# Dependence of the in-plane stress of Nb2Al3CuRu4 (Amm2) on biaxial strain in the (010) plane

For Nb2Al3CuRu4 (Amm2), the biaxial strain in the (010) plane was sought at which the in-plane stress equalled -6.200 GPa to within 0.500 GPa. The in-plane stress was calculated with r2SCAN using VASP. The calculations were restricted to -1.6, -0.8, +0.8 and +1.6 %, and no other settings were available.

The first run, at +0.8 %, gave 2.576 GPa. The current value was too high, and because more stretching needs more tensile stress, the search turned to the side this implied. At -0.8 % the result was -2.881 GPa. From a linear estimate based on the last two runs, the target was expected at about -1.77 %. The next run, at -1.6 %, gave -6.075 GPa. This met the target of -6.200 GPa within the tolerance, and no further runs were made.